At which share of Se replaced by Te does the mean nearest-neighbour distance of MgSe (rock salt) reach 2.7412 Å, within 0.0100 Å? I answer this with r2SCAN calculations in the unnamed code. In this workflow I am limited to the settings 0, 25, 50, 75 and 100 %.

The run at 25 % comes first and gives 2.8038 Å. The value is above the target. With a single run I cannot tell which direction lowers it, so I try 75 % next and get 2.9223 Å. Since the result moved away from the target, I go the other way, to 0 %, and get 2.7360 Å. That is within the tolerance, so the search stops here.